Which share of Al replaced by In puts the band gap of Al2O3 (R-3c) at 4.5 eV, allowing 0.5 eV either way? Runs with PBEsol in GPAW 26.7.0 provide the answer. The calculations could be run only at 0, 25, 50, 75 and 100 %.

The first run, at 0 %, gives 5.9 eV. The first run sat at one end of the range of settings, and its result came out too high. That leaves settings on one side only. The next run, at 25 %, gives 3.6 eV. The search ends without a match. Settings 0 % and 25 % are neighbours, and the target of 4.5 eV lies between their results. Neither result is within the tolerance, though. The closer of the two is 25 %, at 3.6 eV. A straight line between them would reach the target at about 15 %.